Matching a target formation energy within a set of crystals that contain aluminium

Our target is a formation energy of -1.534 eV/atom, within 0.100 eV/atom, among 16 crystals that contain aluminium. Candidates are calculated one at a time with PBEsol in the unnamed plane-wave code.

The mean nearest-neighbour distance of each candidate is known from earlier calculations and is listed below.

```
candidate	mean nearest-neighbour distance (Å)
AlIn4P5 (R3m)	2.49
Y3AlGa2In2N8 (Cm)	2.18
ZrAlWC (P-6m2)	2.35
Al2In4Sb3P3 (Cm)	2.56
Al4CoAs4Se (R3m)	2.41
AlP (wurtzite)	2.37
ZnAlSbSe (R3m)	2.51
AlGa2InP4 (R3m)	2.38
Al3InSb2As2 (C2)	2.54
Mn3AlCo4 (Im-3m)	2.43
LuZr2AlO7 (Imma)	2.06
AlRu7 (I4/mmm)	2.61
Mg2AlInO5 (P6_3/mmc)	1.95
AlGa4InSb6 (R3)	2.66
Y2Sc4AlGaN8 (Cmmm)	2.15
Zn2AlAgS3O (Cm)	2.10
```

For crystals that contain aluminium, earlier results indicate that the formation energy is mostly higher where the mean nearest-neighbour distance is larger. We rely on this when choosing candidates. The search starts with Al2In4Sb3P3, which gives -0.148 eV/atom. Being above the target, this calls for a candidate with a smaller mean nearest-neighbour distance. Y3AlGa2In2N8, at 2.18 Å, gives -0.734 eV/atom. Since the value is too high, the next candidate should have a smaller mean nearest-neighbour distance. We chose Mg2AlInO5, with 1.95 Å, and found -2.512 eV/atom. The result falls short of the target, which points to a larger mean nearest-neighbour distance. We therefore take Y2Sc4AlGaN8 (2.15 Å) and obtain -1.539 eV/atom. This is within the tolerance of the target value, so this crystal is the one we were looking for, found after four runs.